Determination of the share of In replaced by Ga at which InSb (zinc blende) attains a specified volume per atom

A value of the share of In replaced by Ga is sought for which InSb (zinc blende) has a volume per atom of 32.9 Å³, within 0.4 Å³. The volume per atom is calculated with SevenNet-l3i5 using SevenNet 0.13.0. Runs are limited to the following settings: 0, 25, 50, 75 and 100 %.

A first calculation is made at 75 %, with the result 31.3 Å³. As the result is too low and a single run does not indicate the direction, a second calculation is performed at 100 %, yielding 29.3 Å³.

The last two runs, joined by a straight line, put the target at roughly 55 %. The run is made at 50 %, the nearest available setting, and gives 33.1 Å³. With this result inside the tolerance, the search is complete after three runs.

The calculations referred to above are collected in the table that follows, listed in sequence.

| share replaced (%) | volume per atom (Å³) |
|---|---|
| 75 | 31.3 |
| 100 | 29.3 |
| 50 | 33.1 |